The target was a defect formation energy of 5.47 eV, within 0.10 eV, among 13 point defects in crystals that contain cadmium. Each candidate was calculated separately with PBE in VASP.

The outward shift of the neighbours of each candidate was known from earlier calculations and is listed in the table below.

\begin{tabular}{lrrr}
\hline
candidate & crystal structure & defect & mean outward shift of neighbours (Å) \\
\hline
Mg2Zn3CdS6 & P3m1 & S vacancy (site 6 of 6), cell of 35 atoms & -0.046 \\
MgCdS2 & P3m1 & S vacancy (next to 3 Cd and 1 Mg), cell of 35 atoms & -0.102 \\
Cd4Se3S & P-43m & S vacancy, cell of 31 atoms & -0.041 \\
CdSnF6 & R-3 & Cd vacancy, cell of 31 atoms & 0.165 \\
Zn5CdS6 & P3m1 & S vacancy (site 4 of 6), cell of 35 atoms & -0.083 \\
Zn2CdS3 & P3m1 & S vacancy (site 4 of 6), cell of 35 atoms & -0.296 \\
Cd2HgSeS2 & P3m1 & Se vacancy, +1.6\% biaxial strain in the (0001) plane, cell of 23 atoms & -0.163 \\
Zn3Cd2SeS4 & R3m & Cd vacancy (site 2 of 2), cell of 29 atoms & -0.174 \\
Mg3Zn2CdO6 & Cm & Zn vacancy (site 1 of 2), cell of 35 atoms & 0.232 \\
Mn3Cd2O8 & P6\_3mc & O vacancy (next to 1 Cd and 3 Mn), cell of 25 atoms & -0.082 \\
Zn5CdSeS5 & P3m1 & S vacancy (site 1 of 5), cell of 35 atoms & -0.056 \\
MgCd2O3 & P-3m1 & Cd vacancy, cell of 23 atoms & 0.124 \\
In2CdO4 & spinel & Cd vacancy, cell of 27 atoms & 0.124 \\
\hline
\end{tabular}

In earlier results for point defects in crystals that contain cadmium, those with a larger outward shift of the neighbours had mostly shown a higher defect formation energy. The candidates were selected on this basis.

Calculation began with the S vacancy in Mg2Zn3CdS6, whose defect formation energy came out at 3.49 eV.

The value lay below the target. The Cd vacancy in MgCd2O3, with a larger outward shift of the neighbours of 0.124 Å, was calculated next and gave 3.89 eV.

This was too low, so a crystal with a larger outward shift of the neighbours came next: the Zn vacancy in Mg3Zn2CdO6, with 0.232 Å. It gave 5.52 eV.

With this result, the crystal that had been sought was found after three runs.